The task is to find, among 15 films that contain aluminium, a crystal whose electron affinity is 4.242 eV within 0.090 eV. I run PBEsol in Quantum ESPRESSO for one candidate after another.

Before starting, I list the band gap of the candidates, which earlier calculations have already provided.

| candidate | crystal structure | film | band gap (eV) |
|---|---|---|---|
| Al4GaSb2P3(11-20) | R3m | 4.1 Å | 1.7 |
| Al3Ga2SbAs4(11-20) | R3m | 8.2 Å | 0.8 |
| Al2GaN3(010) | Imm2 | 18.7 Å | 2.4 |
| AlGaCu2O4(10-10) | P-3m1 | 5.0 Å | 1.0 |
| Al2AsP(11-20) | R3m | 5.9 Å | 0.3 |
| Al5AsP2N2(11-20) | R3m | 3.6 Å | 1.8 |
| AlInAg2Se4(100) | I-4 | 15.0 Å | 0.4 |
| CaAlAs(11-20) | P3m1 | 7.9 Å | 0.3 |
| GaAl3N4(100) | Pmn2_1 | 6.3 Å | 2.5 |
| Al2BSbAs2(100) | Imm2 | 7.8 Å | 0.7 |
| Al2InN3(10-10) | – | 8 Å, In at the surface | 0.5 |
| AlIn2Sb3(100) | I-4m2 | 4.5 Å | 1.0 |
| AlGa2SbP2(11-20) | P3m1 | 6.0 Å | 0.2 |
| ScAl2N3(10-10) | – | 8 Å, Sc at the surface | 1.7 |
| Al5SbAs2P2(010) | Imm2 | 4.0 Å | 1.2 |

I choose the candidates using a trend from earlier results: among films that contain aluminium, the electron affinity is mostly smaller where the band gap is larger.

I start with Al2AsP(11-20). The calculation gives 5.207 eV.

Too high. The next candidate should have a larger band gap, so I pick Al5SbAs2P2(010) (1.2 eV), which gives 3.722 eV.

I need a higher value, so I go to a crystal with a smaller band gap. For Al3Ga2SbAs4(11-20), with 0.8 eV, I get 4.232 eV.

So this crystal is the one I wanted, and I stop here.